We search among 14 crystals that contain aluminium for one with a band gap of 5.88 eV within 0.20 eV, computing one candidate at a time with PBE0@PBE in GPAW 26.7.0. A relaxation with r2SCAN precedes these calculations and fixes the structures. The candidates and their known mean atomic mass are:

| candidate | structure | mean atomic mass (u) |
|---|---|---|
| Al2SiO5 | Pnnm | 20 |
| AlGaIn4N6 | Cm | 53 |
| Al3InO6 | Cm | 29 |
| AlIn3As2P2 | Fmm2 | 73 |
| AlGa5N6 | P31m | 38 |
| Al2Ga2InSb4As | C2 | 87 |
| AlAgSeS | I2_12_12_1 | 61 |
| GaAlP2 | P-4m2 | 40 |
| LaAl2BiO6 | I-42m | 50 |
| Al3GaP4 | Pm | 34 |
| Sr2TaAlO6 | P4/mmm | 48 |
| AlIn2Sb3 | Imm2 | 104 |
| BaAl2B2O7 | R32 | 27 |
| AlGa2BN4 | Pm | 29 |

Among crystals that contain aluminium, a higher mean atomic mass has mostly gone together with a smaller band gap in earlier results, and the search makes use of this. The search opens with AlGa5N6. Its band gap is 4.23 eV. The result lies below the target. We move to a lower mean atomic mass and choose Al2SiO5 (20 u), which yields 7.61 eV. To lower the result, we pick Al3GaP4, whose mean atomic mass is higher at 34 u. The calculation gives 3.05 eV. The last two results define a line that meets the target at a mean atomic mass of roughly 25 u. We choose BaAl2B2O7, with 27 u, and get 7.21 eV. This is too high, so we take a crystal with a higher mean atomic mass next: Al3InO6, whose mean atomic mass is 29 u. It gives 5.79 eV. With its value inside the tolerance around the target of 5.88 eV, this crystal completes the search after five runs.